The task is to tune the biaxial strain in the (110) plane for NbRh3 (Cu3Au type) until its Fermi velocity is 4.96 ×10⁵ m/s, give or take 0.03 ×10⁵ m/s. Each run is a PBEsol calculation in CP2K. Only -3, -1.5, 0, +1.5 and +3 % can be used as settings.

First run: 0 %. Result: 5.37 ×10⁵ m/s. That is above the target. A single run cannot tell the direction, so we also try -3 %. It gives 5.50 ×10⁵ m/s.

Wrong direction. Next run: +1.5 %, on the other side. Result: 5.19 ×10⁵ m/s. That moved toward the target but did not reach it. We continue to +3 %, which gives 4.96 ×10⁵ m/s. The tolerance is met, and no further run is needed.